The band gap of SnSe2 (CdI2 type) depends on the number of layers. The aim is a value of 0.805 eV, within 0.010 eV. The runs use r2SCAN+rVV10 in VASP 6.6.1. Before these calculations, all structures were relaxed with PBE+D3(BJ). Calculations are available only at 1, 2, 3 and 4 layers.

Run 1 is at 3 layers and gives 0.898 eV. This is above the target. A second point is needed to see the trend. At 2 layers the value is 0.918 eV. The direction was wrong. The next setting is 4 layers, on the opposite side. It yields 0.808 eV. The result matches the target of 0.805 eV within the tolerance. No further run is needed.